Search for a target longitudinal speed of sound among crystals with the half-Heusler structure

Which of 14 crystals with the half-Heusler structure has a longitudinal speed of sound of 5.455 km/s, within 0.070 km/s? The longitudinal speed of sound is calculated for one candidate at a time with PET-OMat-S+D3(BJ) in UPET.

The candidates, with their known mean atomic mass:

| candidate | mean atomic mass (u) |
|---|---|
| TiCoAs | 60.6 |
| TiPtSi | 90.3 |
| ZrPtSi | 104.8 |
| LiAlC | 15.3 |
| TaRuSb | 134.6 |
| NbRuSb | 105.2 |
| TiPtGe | 105.2 |
| TiPdGe | 75.6 |
| LuNiBi | 147.5 |
| LiZnAs | 49.1 |
| ZrPtGe | 119.6 |
| LuNiP | 88.2 |
| LiInC | 44.6 |
| VRuSb | 91.3 |

In earlier results for crystals with the half-Heusler structure, those with a higher mean atomic mass mostly showed a lower longitudinal speed of sound. Candidates are chosen with this in mind.

The first candidate, TiPtGe, gives a longitudinal speed of sound of 4.733 km/s.

Too low, so the search turns to a lower mean atomic mass, choosing TiPtSi (90.3 u), which gives 5.454 km/s.

It is thus the crystal sought, found after two runs.